At which biaxial strain in the (100) plane does the density of Fe3CoNi8 (Pmmm) come to 9.17 g/cm³? The tolerance is 0.01 g/cm³. To answer this, I ran PBEsol calculations in VASP 6.6.1. The calculations can only be done at -2.25, -1.5, -0.75 and 0 %.

A first run is made at 0 %. It gives 9.11 g/cm³. So far the result is too low. Since stretching a crystal usually lowers its density, the next setting should be −0.75 %. The run with −0.75 % gives 9.17 g/cm³. This is within the tolerance. The search is complete.